# Setting the uniaxial stress of TiCrN2 (P3m1) by strain along [0001] under uniaxial stress

Objective: find the strain along [0001] under uniaxial stress at which the uniaxial stress of TiCrN2 (P3m1) reaches -1.08 GPa, within 0.10 GPa. Method: PBE calculations in VASP. Only the settings -1.5, -0.75, +0.75 and +1.5 % can be run.

The search starts at -0.75 %, which gives -0.66 GPa. The current value is too high. Since more stretching needs more tensile stress, the next run uses -1.5 %. It gives -1.15 GPa. This is within tolerance of the target, and the search ends.